Finding the share of Sb replaced by As that gives AlIn2BSb4 (Pmm2) a desired density

At which share of Sb replaced by As does the density of AlIn2BSb4 (Pmm2) come to 5.394 g/cm³, within 0.005 g/cm³? We settle this by calculations with r2SCAN in VASP. Calculations are available only at the following settings: 0, 12.5, 62.5, 87.5 and 100 %.

At 12.5 %, the first run gives 5.385 g/cm³. Being below the target, this result calls for a second run to find the trend. At 0 % we obtain 5.397 g/cm³. With that, the target is met within the tolerance, and the search ends. Interpolated between the runs, the setting for exactly 5.394 g/cm³ is about 3.1 %.